Tuning the Fermi velocity of Ga2SbAs (P-4m2) by pressure

To find the pressure that brings the Fermi velocity of Ga2SbAs (P-4m2) to 10.43 ×10⁵ m/s (within 0.03 ×10⁵ m/s), a series of PBEsol calculations was run in GPAW 26.7.0. Before these calculations, all structures were relaxed using PBE. Only the following settings can be checked: 0, 1, 2 and 3 GPa.

The first run, at 0 GPa, gives 10.37 ×10⁵ m/s. The first run used the setting at one end of the range, and its value came out too low. Only settings on one side remain, so 1 GPa is next. It gives 10.54 ×10⁵ m/s. For the neighbouring settings 0 GPa and 1 GPa, the results sit on either side of 10.43 ×10⁵ m/s, but neither lies within tolerance. The search closes here without a match. Nearest is 0 GPa at 10.37 ×10⁵ m/s, and linear interpolation suggests about 0.4 GPa.